Among 12 crystals of space group P-4m2, one is sought whose volume per atom lies within 0.800 Å³ of 10.891 Å³. Candidates are calculated one after the other, using PET-MAD-S 1.6 in UPET 0.3.1. The mean atomic mass of each candidate is already known and listed below.

```
candidate    mean atomic mass (u)
Ge3C                        57.48
TaW7                       183.48
ZnPbP2                      83.63
In5TlBi6                   169.36
ZrTiPd2Sn2                  98.23
Si3C                        24.07
In4AsP3                     78.39
Ba3Zr3In2N2                 94.33
Zr3HfO8                     48.35
Ba3Zr3Sn2C2                 94.71
In3AgSb2Te2                118.88
LuTaO4                      69.99
```

Earlier results for crystals of space group P-4m2 show that a higher mean atomic mass mostly goes with a larger volume per atom. This guides the choice of candidates.

1. The first run is for Ba3Zr3Sn2C2. Its volume per atom is 25.935 Å³.
2. This is too high. A crystal with a lower mean atomic mass is next: Zr3HfO8, with 48.35 u. It gives 11.257 Å³.

That is close enough to 10.891 Å³. This crystal is the one looked for.